At which biaxial strain in the (100) plane does Al4CoCu2Pt (Cmmm) have a density of 7.79 g/cm³, within 0.01 g/cm³? This is determined with PBEsol calculations in VASP. Only the following settings are available for runs: -2, -1, 0, +1 and +2 %.

The search begins at −1 %, with a result of 7.93 g/cm³. The current value is too high, and stretching a crystal usually lowers its density. The search therefore moves to 0 %. The result there is 7.90 g/cm³. The last step went the right way but not far enough. The next run, at +2 %, gives 7.79 g/cm³. That meets the target within the tolerance. The search stops here after three runs.